We seek the biaxial strain in the (0001) plane that brings the minimum direct gap of WMoTe2Se2 (P3m1) to 0.32 eV. The tolerance is 0.01 eV. Calculations use LDA in GPAW 26.7.0. The crystal structures were relaxed with rVV10 beforehand. Calculations are available only at 0, +0.75, +1.5 and +2.25 %.

The search begins at 0 %, with a result of 0.49 eV.
The search began at an end of the available settings. That result exceeds the target. The next candidate is +1.5 %, on the only side left. It yields 0.37 eV.
A straight line through the last two runs reaches the target at about +2.12 %. The nearest available setting is +2.25 %. It gives 0.32 eV.
This is within the tolerance of the target, so the search stops.

All runs described above are listed below in order.

```
strain (%)	minimum direct gap (eV)
0	0.49
1.5	0.37
2.25	0.32
```